Problem: which of 11 crystals of space group Pmm2 that contain sulfur has a volume per atom of 22.84 Å³, within 0.20 Å³? I calculate the volume per atom with LDA in CP2K, one candidate at a time.

The mean atomic mass of each candidate is already known and listed below.

| candidate | mean atomic mass (u) |
|---|---|
| Ge3SnSe3S | 76 |
| PbSnS2 | 98 |
| VMo3Te6S2 | 97 |
| Pb2SeS | 131 |
| ZnCdSeS | 72 |
| HgPb3Te3S | 155 |
| Hg4SeS3 | 122 |
| Mg6Te2SeS3 | 48 |
| CrGaS2Br2 | 58 |
| VCuSeS | 56 |
| SnPbSeS | 109 |

Among crystals of space group Pmm2 that contain sulfur, a higher mean atomic mass has mostly gone with a larger volume per atom in earlier results, and this guides my choice.

For CrGaS2Br2, my first candidate, I obtain 21.58 Å³.

The value is too low, so the next candidate is ZnCdSeS, with a higher mean atomic mass of 72 u. It yields 22.92 Å³.

The result is within the tolerance, so this is the crystal I wanted.